InAs (zinc blende): vary share of In replaced by Al until the maximum zone-centre vibration frequency is 354 cm⁻¹ (tolerance 7 cm⁻¹). Calculated with r2SCAN using VASP. Runs are available only at 0, 25, 50, 75 and 100 %.

Start at 75 %. Result: 369 cm⁻¹. Too high. One run does not show the direction, so a second run at 50 %: 351 cm⁻¹. This is within the tolerance around the target of 354 cm⁻¹, so the search ends here after two runs. Interpolation between the bracketing runs gives about 54.2 % for 354 cm⁻¹.